## How to screen films with (010) faces for a target electron affinity

Here we look for a crystal with an electron affinity of 2.121 eV, within 0.090 eV, among 13 films with (010) faces. One candidate at a time is calculated with r2SCAN using VASP 6.6.1. Since the band gap of each candidate was calculated earlier, we can list it right away:

| candidate | crystal structure | film | band gap (eV) |
|---|---|---|---|
| ZrHfSe4(010) | P2_1/m | 5.9 Å | 0.846 |
| KCSN(010) | Pbcm | 13.1 Å | 4.653 |
| Zn2CdHg3Te6(010) | Cm | 20.1 Å | 0.955 |
| ZrTiO4(010) | P2_1/m | 3.8 Å | 4.513 |
| Tl3AsSe2S(010) | Cm | 9.6 Å | 1.605 |
| GeSnTe2(010) | Cm | 12.9 Å | 0.811 |
| AlIn2Sb3(010) | Imm2 | 6.8 Å | 0.477 |
| AlAgO2(010) | Pna2_1 | 3.4 Å | 1.936 |
| Li3Al2GaO6(010) | C2/m | 8.5 Å | 4.133 |
| Ca2PbO4(010) | Pbam | 9.7 Å | 2.056 |
| Al3AsP2(010) | Imm2 | 17.6 Å | 1.334 |
| KSb2(010) | C2/m | 8.4 Å | 0.452 |
| Sc2InN3(010) | Immm | 4.6 Å | 1.878 |

Among films with (010) faces, those with a larger band gap have mostly shown a smaller electron affinity in earlier results. That rule guides the choice here.

We begin with Sc2InN3(010). Its calculated electron affinity is 2.314 eV. Because the result is too high, we choose Ca2PbO4(010), whose band gap of 2.056 eV is larger. Its result is 3.261 eV. Contrary to expectation, Ca2PbO4(010) moved the result away from the target. The band gap alone does not decide the outcome, and the search goes on. Because the result is too high, we choose Li3Al2GaO6(010), whose band gap of 4.133 eV is larger. Its result is 2.180 eV. This is the crystal we were looking for, so the search is finished.